## Density of Mg2Zn4Se5S (P3m1) as a function of biaxial strain in the (0001) plane

We seek the biaxial strain in the (0001) plane that brings the density of Mg2Zn4Se5S (P3m1) to 4.451 g/cm³, within 0.007 g/cm³, using LDA calculations in SIESTA 5.4.2. Only the settings -0.8, 0, +0.8 and +1.6 % are available for calculation.

At +0.8 %, the first run gives 4.408 g/cm³. Result so far: too low. Known relation: stretching a crystal usually lowers its density. Next setting accordingly: 0 %. Value: 4.454 g/cm³. That meets the target of 4.451 g/cm³ within the tolerance, so no further run is needed.